There are 13 crystals of three elements. We need one with a minimum direct gap of 4.579 eV within 0.200 eV. Each candidate is run separately with HSE06@PBE in GPAW. The input structures had already been relaxed using PBEsol.

Known mean atomic mass for all candidates:

```
candidate	mean atomic mass (u)
BaSiN2 (Cmce)	48
Al2SiO5 (Pnma)	20
KNbO3 (Pm)	36
NaSnN (P6_3mc)	52
KBrO3 (R3m)	33
CsGaF4 (I-4m2)	46
MgZn2O3 (I-4m2)	34
Al3Ga5N8 (Cm)	34
Li2PdBr4 (P4/mmm)	63
BiSbSe3 (Pnma)	114
MgCd2Te3 (I-4m2)	105
PtSnS4 (Imma)	74
LiAlO2 (I4_1/amd)	16
```

The choice follows a trend seen in earlier results. For crystals of three elements, those with a higher mean atomic mass mostly have a smaller minimum direct gap. The first run is on BiSbSe3. It gives 1.349 eV. Below target. Next candidate: PtSnS4, whose mean atomic mass is lower at 74 u. Result: 1.814 eV. The result is below target. We move to a lower mean atomic mass and pick KNbO3 (36 u). Result: 4.631 eV. That matches the target of 4.579 eV. This is the crystal sought.